Candidates for a target minimum direct gap among crystals of four elements

Which of 11 crystals of four elements has a minimum direct gap of 1.27 eV within 0.05 eV? Candidates are calculated one at a time with PBE+D2 in Quantum ESPRESSO 7.5.

Known mean atomic mass for all candidates:

```
candidate  structure  mean atomic mass (u)
Mg2ZnCdO4       P4mm                  36.3
KSr2AsI2       P-6m2                  90.5
KSr2AsBr2      P-6m2                  74.8
Sr2VInO6       Fm-3m                  43.7
ZrCdSeC         P3m1                  73.7
Al4TeSe2S       P3m1                  53.2
ScAl2InN4      I-4m2                  33.7
Y2ScInN4       I-4m2                  49.2
Mg2ZnCdS4       P4mm                  44.3
KSr2AsCl2      P-6m2                  60.0
GaIn2AsP2       Imm2                  72.7
```

For crystals of four elements, earlier results show that those with a higher mean atomic mass mostly have a smaller minimum direct gap. The next candidate is chosen on this basis.

1. KSr2AsCl2 is calculated first. Its minimum direct gap is 0.60 eV.
2. The result is below the target, so the next candidate has a lower mean atomic mass: Mg2ZnCdO4, at 36.3 u. It gives 1.93 eV.
3. By a linear estimate from the last two results, the target lies at a mean atomic mass near 48.1 u. Y2ScInN4, at 49.2 u, is the closest remaining candidate and gives 0.83 eV.
4. The last value is too low. Moving to a lower mean atomic mass, the next candidate is Sr2VInO6, with 43.7 u. It gives 1.74 eV.
5. From a straight line through the two latest results, the target corresponds to a mean atomic mass of about 46.5 u. The next candidate is Mg2ZnCdS4, at 44.3 u, with a result of 1.39 eV.

After five runs, the search ends with no crystal found. On the evidence and the guiding rule, the required mean atomic mass lies between 44.3 u and 49.2 u, and no remaining candidate has a mean atomic mass in that range. The nearest value obtained was that of Mg2ZnCdS4, 1.39 eV.